At which biaxial strain in the (0001) plane does the in-plane stress of Ti4CrN3 (P6_3/mmc) come to -2.271 GPa, within 0.500 GPa? We run PBEsol calculations in VASP to find out. At present the workflow accepts just the settings -1, -0.5, +0.5 and +1 %.

The first run, at +1 %, gives 4.641 GPa.

The last run leaves the value too high. It is known that more stretching needs more tensile stress. Accordingly, the next run takes +0.5 %, giving 2.343 GPa.

A linear estimate from the last two runs puts the target near -0.50 %. We run the nearest available setting, -0.5 %, and get -2.085 GPa.

This is within the tolerance, so the search ends.